# Locating the wanted formation energy among crystals of space group P-3m1

The search covers 12 crystals of space group P-3m1 and looks for a formation energy of −0.719 eV/atom within 0.050 eV/atom. Each candidate is calculated in turn with PBEsol in the unnamed code. Each candidate is listed with its known mean atomic mass:

\begin{tabular}{lr}
\hline
candidate & mean atomic mass (u) \\
\hline
Mn2ZnHgSb4 & 107.9 \\
In2Au2Pd & 146.0 \\
ZrNb2C3 & 52.2 \\
Nb4W5 & 143.4 \\
MgPb2SeS2 & 97.0 \\
K3NaTe2O8 & 37.4 \\
Y3Mg2In & 71.7 \\
TiTa2Ru3 & 118.8 \\
AgAuPd2Sn2 & 125.9 \\
CaAl2Si2 & 30.0 \\
CoCuSn2 & 90.0 \\
Sr3Ti2RuO9 & 40.2 \\
\hline
\end{tabular}

The choice is guided by earlier results for crystals of space group P-3m1: a higher mean atomic mass there mostly comes with a higher formation energy.

Run 1: Mn2ZnHgSb4, giving 0.057 eV/atom. The result lies above the target, so the search moves to a lower mean atomic mass. Y3Mg2In, at 71.7 u, gives −0.289 eV/atom. Since the value is too high, the next candidate is ZrNb2C3, whose mean atomic mass is lower (52.2 u). Result: −0.751 eV/atom. With this crystal the target −0.719 eV/atom is met, and the search ends after three runs.